Matching a required volume per atom within a set of crystals of three elements

The aim is to identify, among 13 crystals of three elements, a crystal whose volume per atom is 31.979 Å³ to within 0.600 Å³. Candidates are calculated one after another with PBE+D3(BJ) using the unnamed plane-wave code.

The mean atomic mass of each candidate is already known and is listed below.

| candidate | mean atomic mass (u) |
|---|---|
| Bi2Te2Se (R-3m) | 150.43 |
| ZrVS4 (P-3m1) | 45.07 |
| Bi4Sb2Te9 (Cm) | 148.52 |
| NbMo3Te8 (Pm) | 116.80 |
| NbBiSe4 (P-6m2) | 102.96 |
| MoSeS (P3m1) | 68.99 |
| Sn4Se3S5 (P3m1) | 72.67 |
| ReW3S8 (Pmm2) | 82.85 |
| B4SbN3 (Pmm2) | 25.88 |
| In4Te3S (Pm) | 109.27 |
| ZrHfS4 (P2/m) | 66.33 |
| NbMoSe4 (Pmma) | 84.12 |
| Sb4Te3Se3 (C2/m) | 110.68 |

In earlier results for crystals of three elements, the volume per atom was mostly larger when the mean atomic mass was higher. This tendency is used to select among the candidates.

The search starts with ZrVS4, which gives 19.039 Å³. Too low, so the search moves to a higher mean atomic mass. NbMo3Te8, with 116.80 u, gives 24.387 Å³. Since the result is below target, Bi2Te2Se is chosen for its higher mean atomic mass of 150.43 u. It gives 31.736 Å³. As the result falls within the tolerance, this crystal is the one the search was for.